We want the pressure at which Si3N4 (P6_3/m) has a mean nearest-neighbour distance of 1.699 Å, to within 0.002 Å. The runs use PET-MAD-S 1.6 in UPET 0.3.1. The available settings are 0, 4, 8 and 16 GPa. There are no runs at any other setting.

The first calculation, at 8 GPa, yields 1.714 Å.

Current value: too high. The physics says that pressure usually brings the atoms closer together, so the next setting is 16 GPa, and it yields 1.699 Å.

Inside the tolerance. The search finishes after two runs.